The strain along [0001] under uniaxial stress is sought at which the band gap of LuZnAgP2 (P3m1) reaches 1.073 eV, within 0.006 eV. This is answered by calculations with HSE06@PBE in GPAW. Before these calculations, the structures had been relaxed with PBEsol. Runs are possible only at -1, 0, +1 and +2 %.

The first run is made at 0 %. It gives 1.018 eV. This result is too low. To find the direction, a second run is needed. At +2 %, it gives 1.076 eV. The tolerance is met, so no further runs are needed. For exactly 1.073 eV, about +1.90 % would be needed. This is found by interpolation between the runs.